At which biaxial strain in the (001) plane does the minimum direct gap of HfSiO4 (Cmmm) reach 2.453 eV, within 0.010 eV? This is determined here through r2SCAN calculations in VASP. The geometries were not optimised in these runs but taken from relaxations performed with PBE. Results can be obtained at -1.2, 0, +1.2 and +2.4 %. Intermediate or additional settings are not available.

The search begins at 0 %, which gives 2.361 eV. The first value lies below the target. To determine which way to proceed, a second calculation is made at +1.2 %, giving 2.281 eV. The straight line through the previous two results meets the target at about -1.4 %. Taking the nearest available setting, -1.2 %, the value obtained is 2.457 eV. This lies within the tolerance, and the search ends here.